# Searching crystals that contain magnesium for a target effective electron mass

Goal: find, among 10 crystals that contain magnesium, a crystal whose effective electron mass is 0.08 mₑ within 0.02 mₑ. Calculations use PW91 in SIESTA, one candidate at a time.

Previous calculations give these band gaps for the candidates.

| candidate | structure | band gap (eV) |
|---|---|---|
| MgCd4Te2Se3 | R3m | 0.358 |
| MgGa3InCdO8 | R3m | 1.702 |
| MgO | rock salt | 4.282 |
| MgF2 | rutile | 6.602 |
| MgCd4SeS4 | R3m | 0.949 |
| MgZnO2 | P-4m2 | 1.972 |
| Mg3Cd2TeS4 | R3m | 0.421 |
| Mg6ZnSe7 | R-3m | 1.187 |
| MgZrAl2O6 | P4/mmm | 1.883 |
| Mg2Zn2GeO5 | R3m | 0.764 |

Earlier results for crystals that contain magnesium show that those with a larger band gap mostly have a larger effective electron mass. This guides the choice among the candidates. The search starts with Mg6ZnSe7, whose effective electron mass comes out at 0.31 mₑ. With the value too high, Mg3Cd2TeS4 comes next for its smaller band gap of 0.421 eV, and it gives 0.17 mₑ. Too high. Next is MgCd4Te2Se3, which has a smaller band gap (0.358 eV), giving 0.07 mₑ. Found it. This crystal meets the tolerance after three runs.